# Finding the biaxial strain in its plane that gives In2BrCl (single layer) its wanted mean nearest-neighbour distance

This search asks at which biaxial strain in its plane In2BrCl (single layer) reaches a mean nearest-neighbour distance of 2.8483 Å, within 0.0020 Å. GPAW 26.7.0 with r2SCAN supplies the values. Only the settings 0, +1, +2 and +3 % are available for a run, and the search stays within them.

Starting at 0 %, we find 2.8730 Å.

The search starts at the end of the available range, but the value there is too high. As a result, every remaining candidate lies on one side, and +2 % comes next. It yields 2.8477 Å. That is close enough to the target of 2.8483 Å, and the search ends here.